# Dependence of the band gap of Li2FeO3 (Cmc2_1) on biaxial strain in the (100) plane

For Li2FeO3 (Cmc2_1), the biaxial strain in the (100) plane was sought at which the band gap equalled 0.37 eV to within 0.01 eV. The band gap was calculated with PBEsol using Quantum ESPRESSO. Runs were possible only at the following settings: -1, 0, +1 and +2 %.

At 0 %, the initial calculation yielded 0.28 eV.

Being too low, the result called for a second run, since one run alone did not indicate the direction. At -1 %, the value was 0.23 eV.

A linear estimate from the last two runs placed the target near +1.8 %. The run was made at the closest available setting, +2 %, and gave 0.37 eV.

As this was within the tolerance, the search stopped at that point.